The aim is to locate the strain along [11-20] under uniaxial stress for which the density of GaIn3As3P (R3m) comes to 5.262 g/cm³ within 0.005 g/cm³, using GFN1-xTB in tblite. Keep in mind that the available settings are limited to -3, -1.5, 0, +1.5 and +3 %.

A first calculation at 0 % comes out at 5.306 g/cm³. Because stretching a crystal usually lowers its density, a result that is too high points toward +1.5 %. Running that setting gives 5.282 g/cm³. A straight line through the last two runs reaches the target at about +2.8 %. The nearest available setting is +3 %, which gives 5.260 g/cm³. That falls within the tolerance, so no further runs are needed.